**Selecting from crystals of three elements by Young's modulus**

Which of 11 crystals of three elements has a Young's modulus of 189.2 GPa, within 10.0 GPa? The Young's modulus is calculated with PET-OMat-S in UPET 0.3.1, one candidate at a time.

The mean nearest-neighbour distance of each candidate is known from earlier calculations:

| candidate | structure | mean nearest-neighbour distance (Å) |
|---|---|---|
| HfTa5C6 | P-3m1 | 2.2434 |
| ZrRu2N3 | P-3m1 | 2.1400 |
| NbMoAs4 | P2/m | 2.6040 |
| Al4CuAg | Cmmm | 2.5565 |
| CoNi2Pd2 | I4mm | 2.5606 |
| BaSr3Pb4 | Cm | 3.3567 |
| Si4SnC5 | I-4 | 1.9232 |
| KNaSi7 | P3m1 | 2.6492 |
| Si8Ge3C5 | Cm | 1.9966 |
| MnFeB | Ima2 | 2.1261 |
| LuTlSe2 | R-3m | 2.9598 |

Among crystals of three elements, a larger mean nearest-neighbour distance mostly goes with a lower Young's modulus, according to earlier results. The search uses this as a guide.

For a start, BaSr3Pb4 is taken. Its Young's modulus is 34.0 GPa. That is too low, so the next candidate has a smaller mean nearest-neighbour distance: LuTlSe2, with 2.9598 Å. It gives 59.6 GPa. The result is below the target. A crystal with a smaller mean nearest-neighbour distance is next, CoNi2Pd2 at 2.5606 Å, and it gives 196.9 GPa. This crystal meets the target, which ends the search after three runs.